## Isotropic strain as a control on the shortest interatomic distance of Pd (fcc)

The aim here is to find the isotropic strain at which Pd (fcc) attains a shortest interatomic distance of 2.722 Å, to within 0.003 Å. The shortest interatomic distance is computed with LDA in the unnamed plane-wave code. Calculations are available only at the following settings: -3, -2.5, -2, -1.5, -1, -0.5, 0, +0.5, +1, +1.5, +2, +2.5 and +3 %.

At 0 %, the initial run returns 2.716 Å. The current value is too low, and the physics offers a clear guide here: stretching the lattice lengthens the bonds. Following this, the search turns to +3 %, where the value is 2.798 Å. With the target between the values at 0 % and +3 %, a run at the intermediate setting +1.5 % follows. It yields 2.757 Å. Because the target falls between the results at 0 % and +1.5 %, the next choice is +1 %, lying in between, which returns 2.743 Å. Since the results at 0 % and +1 % bracket the target, we try +0.5 %, which lies between them, and obtain 2.730 Å. The settings 0 % and +0.5 % are neighbours in the available range, and the target of 2.722 Å lies between their results, yet neither result falls within the tolerance. The closest is 0 %, with 2.716 Å. A straight line between the two results would reach the target at about +0.21 %.